The task is to find the biaxial strain in the (110) plane at which GaP (zinc blende) has a minimum optical phonon frequency of 364.3 cm⁻¹, within 1.0 cm⁻¹. The calculations use PBEsol in VASP. The available settings are limited to -2, -1, +1 and +2 %.

The first run, at −1 %, gives 360.6 cm⁻¹. This is too low. One run does not show which way to go, so a second run follows at +2 %. It gives 336.7 cm⁻¹. The last step went the wrong way. The next run is on the other side, at −2 %. It gives 364.3 cm⁻¹. The result is close enough to the target. No further runs are needed.